To find the biaxial strain in the (001) plane that gives TiO2 (P4_2/mnm) a static permittivity of 424 within 20, I ran a series of r2SCAN+D3(BJ) calculations with the unnamed code. I could run the calculations only at the following settings: -1, -0.5, 0, +0.5 and +1 %.

A first run at -1 % resulted in 226. Since the first result, taken at the outermost setting, was too low, only one direction was left to explore. The next run used 0 % and returned 317. From a straight line through the previous two runs, I estimated about +1.18 %. The nearest setting available was +1 %, where the value came out as 670. According to a linear estimate, the target lies at about +0.30 %. The run at +0.5 %, as close to this as the settings allow, gave 420. This falls within the tolerance, and the search was complete.